Which of 16 point defects in crystals that contain silicon has a substitution energy of 6.2 eV, within 0.2 eV? The substitution energy is calculated for one candidate at a time with r2SCAN in the unnamed code.

From earlier calculations, the distance to the site's neighbours of every candidate is already known, as listed below.

```
candidate   crystal structure                      defect  mean distance to neighbours (Å)
BeAg2SiS4                 I-4   B-doped, cell of 40 atoms                            1.945
YScSi2O7                   C2  Bi-doped, cell of 33 atoms                            2.060
Si3Ge4                   Imm2  In-doped, cell of 28 atoms                            2.589
Sr2Ni2SiGe               Pmm2  Al-doped, cell of 24 atoms                            2.406
Zr5Si3               P6_3/mcm  Ta-doped, cell of 32 atoms                            2.772
ZnCdSi2P4                 I-4  Hg-doped, cell of 40 atoms                            2.542
Ti2Pt2SiGe              P-4m2  Co-doped, cell of 24 atoms                            2.435
Si2Ge3Sn5                 R3m  Sb-doped, cell of 30 atoms                            2.819
Rh3Si2                  P-3m1  Co-doped, cell of 30 atoms                            2.618
Ti2SiGe                  Pmmm  In-doped, cell of 32 atoms                            2.871
Ti2Si3Ge                   P2  As-doped, cell of 36 atoms                            2.713
Mg2SiO4                 P-3m1   N-doped, cell of 42 atoms                            1.677
ZnSiN2                  I-42d  In-doped, cell of 32 atoms                            2.160
CeCo2Si2               I4/mmm  Ba-doped, cell of 25 atoms                            3.166
SiGeO4                   Cmmm   N-doped, cell of 24 atoms                            1.860
MoSi3C4                  P3m1  Sb-doped, cell of 32 atoms                            2.065
```

Guiding the choice is a trend seen in earlier results for point defects in crystals that contain silicon: a larger distance to the site's neighbours mostly goes with a lower substitution energy.

1. A first calculation, for Ta-doped Zr5Si3, yields a substitution energy of 0.3 eV.
2. This is too low, so a crystal with a smaller distance to the site's neighbours comes next: N-doped Mg2SiO4, whose distance to the site's neighbours is 1.677 Å. It gives 6.1 eV.

That is close enough to 6.2 eV, so the search stops after two runs.